This section looks for the share of N replaced by C that brings the lattice parameter b of YSc2Al2InN6 (P1) to 6.0570 Å within 0.0050 Å. Each run is a PBE calculation in the unnamed plane-wave code. Runs can only be done at the following settings: 0, 5.56, 8.33 and 16.67 %.

Our starting point is 0 %, with a result of 6.0281 Å.
The first run used the setting at one end of the range, and its result was too low. That leaves only the settings on one side, so the next run uses 5.56 %, which gives 6.0581 Å.
This is within the tolerance of the target, so the search stops here.